Here the question is which of 9 crystals that contain gallium reaches an effective hole mass of 0.25 mₑ, give or take 0.02 mₑ. The effective hole mass is computed for one candidate at a time, with r2SCAN in the unnamed code.

Earlier calculations provide the minimum direct gap of all candidates, listed here.

```
candidate   structure  minimum direct gap (eV)
Al3Ga2InP6       P3m1                     1.55
Ga4C3            R-3m                     1.47
AlGa2In3P6       P31m                     1.42
YAlGaN3          P3m1                     1.92
Be2GaCuS4       I-42m                     2.80
LiGa2CuTe4      I-42m                     0.55
AlGaInP3         Imm2                     1.86
ScAlGaN3         C2/c                     2.69
NaLiGa2Se4     C222_1                     2.43
```

The choice is guided by earlier results for crystals that contain gallium, in which a larger minimum direct gap mostly goes with a larger effective hole mass.

Be2GaCuS4 is the first candidate. Its result is 0.66 mₑ. The result lies above the target, so we pick AlGa2In3P6, whose minimum direct gap of 1.42 eV is smaller. Its result is 0.28 mₑ. The result is too high. Going to a smaller minimum direct gap leads us to LiGa2CuTe4 (minimum direct gap 0.55 eV), with a result of 0.26 mₑ. This meets the target: LiGa2CuTe4 has 0.26 mₑ, found in three runs.